### Setting the volume per atom of Li2TaNbO6 (R3) by biaxial strain in the (0001) plane

At what biaxial strain in the (0001) plane does the volume per atom of Li2TaNbO6 (R3) reach 11.045 Å³, within 0.010 Å³? We answer this with PET-OMat-S+D3(BJ) calculations in UPET. Only -1.5, -1, -0.5 and 0 % can be used as settings for the runs.

The first run, at 0 %, gives 11.131 Å³.

So far the result is too high, and stretching a crystal usually gives it more volume. That points to -0.5 %, which gives 11.041 Å³.

This is close enough to 11.045 Å³, and the search ends after two runs.

For exactly 11.045 Å³, interpolation between the runs suggests about -0.478 %.